For MnC2O6 (P2_1/c), the strain normal to the plane depends on the biaxial strain in the (001) plane. The search seeks a strain normal to the plane of 1.08 %, within 0.20 %. The calculations use VASP with PBE+D3(BJ). The possible settings are -2.4, -1.2, +1.2 and +2.4 %. Values between them were not calculated.

A first calculation at +2.4 % yields −2.21 %.

So far the value was too low. The search moved to +1.2 % because a crystal that is stretched in a plane usually gets thinner across it. This run gave −1.09 %.

A linear estimate from the last two runs puts the target near −1.1 %. The closest setting is −1.2 %, which gives 1.06 %.

The result lies within the tolerance. No further runs were needed.

All runs are given in the following table. They appear in the order in which they were made.

```
strain (%)  normal strain (%)
2.4                     −2.21
1.2                     −1.09
−1.2                     1.06
```